The target is an electron affinity of 3.0 eV, within 0.1 eV, among 8 films that contain strontium. Each candidate's electron affinity is calculated in turn with PBEsol in VASP 6.6.1. Earlier calculations already give the band gap of every candidate. They are listed below.

```json
[
  {"candidate": "SrZn2SbAs(11-20)", "crystal structure": "P3m1", "film": "6.5 Å", "band gap (eV)": 0.6},
  {"candidate": "Sr2PH(11-20)", "crystal structure": "P3m1", "film": "8.8 Å", "band gap (eV)": 1.3},
  {"candidate": "SrCuSb(11-20)", "crystal structure": "P6_3/mmc", "film": "4.5 Å", "band gap (eV)": 1.1},
  {"candidate": "SrAlSnH(11-20)", "crystal structure": "P3m1", "film": "8.9 Å", "band gap (eV)": 0.3},
  {"candidate": "SrSnS3(010)", "crystal structure": "Pnma", "film": "5.8 Å", "band gap (eV)": 1.6},
  {"candidate": "SrCeO3(11-20)", "crystal structure": "P3m1", "film": "3.8 Å", "band gap (eV)": 2.0},
  {"candidate": "Sr5TeSe4(100)", "crystal structure": "I4/m", "film": "14.9 Å", "band gap (eV)": 1.8},
  {"candidate": "SrCaO4(100)", "crystal structure": "I422", "film": "9.7 Å", "band gap (eV)": 2.4}
]
```

Earlier results for films that contain strontium point to a rule that holds for most of them: a larger band gap goes with a smaller electron affinity. The candidates were picked on that basis. The search begins with SrAlSnH(11-20), whose electron affinity is 3.6 eV. That is too high, so the next candidate has a larger band gap: SrZn2SbAs(11-20), at 0.6 eV. It gives 3.3 eV. A linear estimate through the last two results puts the band gap at about 0.9 eV. The nearest remaining crystal, SrCuSb(11-20) at 1.1 eV, gives 2.8 eV. The search is done and did not find the crystal. Judging from the rule and the three runs made, it should have a band gap between 0.6 eV and 1.1 eV, and none of the candidates not yet tried lies between those values. Of what was computed, SrCuSb(11-20) came closest at 2.8 eV.